Which of 12 crystals that contain gallium has a volume per atom of 19.9 Å³ within 0.6 Å³? Candidates calculated in turn with PBE using the unnamed code.

Listed below: candidates and mean atomic mass (known beforehand).

```
candidate,mean atomic mass (u)
NaGa2 (P6/mmm),54.1
Zn2Ga2O3 (P-6m2),45.5
AlGa3P4 (P-4m2),45.0
GaSi (Pnma),48.9
ScGaTe3 (R-3m),99.5
Al5GaN6 (P-3m1),24.1
GaP2 (P-3m1),43.9
AlGa3N2 (P4/mmm),44.0
GaB2 (P6_3/mmc),30.4
MgGa3As3 (Pmmm),65.5
GaAl3N4 (P4/mmm),25.8
GaAs2 (R-3m),73.2
```

The choice of candidates relies on earlier results for crystals that contain gallium, in which a higher mean atomic mass has mostly come with a larger volume per atom.

GaB2 first. Result 11.1 Å³.

To bring the result up, NaGa2 is calculated next, with a higher mean atomic mass of 54.1 u. It gives 21.4 Å³.

A line through the last two points gives mean atomic mass near 50.6 u. GaSi, at 48.9 u, is nearest. Result 17.7 Å³.

Result of the search: none. The target was 19.9 Å³, and the results together with the guiding rule narrowed the mean atomic mass of the wanted crystal to the range 48.9 u to 54.1 u. The untried candidates all lie outside it. Of the three runs made, the one for NaGa2 came nearest, with 21.4 Å³.